At what pressure does CuScO2 (P-6m2) have a density of 5.00 g/cm³, to within 0.01 g/cm³? I find out with calculations in VASP, using PBEsol. Calculations can be done at 0, 2.5, 5 and 7.5 GPa and at no other settings.

The first run, at 0 GPa, gives 4.84 g/cm³.

I next try 5 GPa, because the current value is too low and pressure raises the density. The run gives 5.00 g/cm³. This result lies close enough to 5.00 g/cm³, and the search ends after two runs.